Our goal was a lattice parameter a of 3.486 Å, within 0.004 Å, for HfAu2 (I4/mmm). The question was which pressure gave this, and we found out by calculation with PBEsol in VASP 6.6.1. We could only run calculations at 0, 3, 6 and 9 GPa, so we limited the search to these settings.

We started at 0 GPa and got 3.521 Å.

We were too high at this stage. Since pressure usually shortens the lattice parameters, we moved to 3 GPa, on the side that should correct this. That run gave 3.499 Å.

We drew a straight line through the last two results. It crossed the target at about 4.8 GPa, so we ran the nearest available setting, 6 GPa, and got 3.478 Å.

Neither 3 GPa nor 6 GPa gave a result within the tolerance, although the target of 3.486 Å fell between them, and no setting lay between these two. The best we could do was 6 GPa, at 3.478 Å. Drawing a straight line between the two results, we estimated that the target would be reached at about 4.9 GPa.